Calculations at the PW91 level with GPAW 26.7.0 were used to find the share of As replaced by Sb for which the mean nearest-neighbour distance of Ga5InAs3P3 (Pm) equals 2.468 Å to within 0.003 Å. No runs are possible at settings other than 0, 33.3, 66.7 and 100 %.

A value of 2.452 Å resulted from the initial run at 33.3 %.

The value was too low. To establish the direction of the change, a further run was carried out at 66.7 %, which gave 2.470 Å.

Agreement within the tolerance was thereby reached after two runs, and the search was ended.

Interpolation between the runs places a value of exactly 2.468 Å at about 63.0 %.